Out of 10 crystals that contain sulfur, we look for a crystal whose mean nearest-neighbour distance comes to 2.545 Å, allowing 0.020 Å. Its mean nearest-neighbour distance is computed candidate by candidate with PET-OMAD-S+D3(BJ) in UPET 0.3.1.

The mean atomic mass is already known for every candidate, and the table below lists it.

| candidate | structure | mean atomic mass (u) |
|---|---|---|
| FeS2 | Pnnm | 40 |
| WMo2S6 | Cm | 63 |
| Bi4Sb4Te6Se3S3 | Pm | 121 |
| Zn2CdSeS2 | I-4m2 | 64 |
| LaAgSO | P3m1 | 74 |
| WMoTe2S2 | P-6m2 | 100 |
| W2Mo2Se5S3 | P3m1 | 88 |
| WMoTeSe2S | Pm | 100 |
| Bi2Te2S | R3m | 141 |
| WMo2S6 | P3m1 | 63 |

The choice of candidates is guided by what earlier results show for crystals that contain sulfur, namely that those with a higher mean atomic mass mostly have a larger mean nearest-neighbour distance. The search begins with WMo2S6 (Cm), which yields 2.381 Å. Since the value lies below the target, we turn to a crystal with a higher mean atomic mass, namely W2Mo2Se5S3 with 88 u, and obtain 2.446 Å. A straight line through the last two results puts the target at a mean atomic mass of about 126 u. Of the candidates left, Bi4Sb4Te6Se3S3 comes nearest, at 121 u, and it gives 2.903 Å. Being above the target, the result points toward a lower mean atomic mass, so we calculate WMoTe2S2 (100 u) and find 2.553 Å. This is within the tolerance around the target of 2.545 Å, so the crystal sought has been found.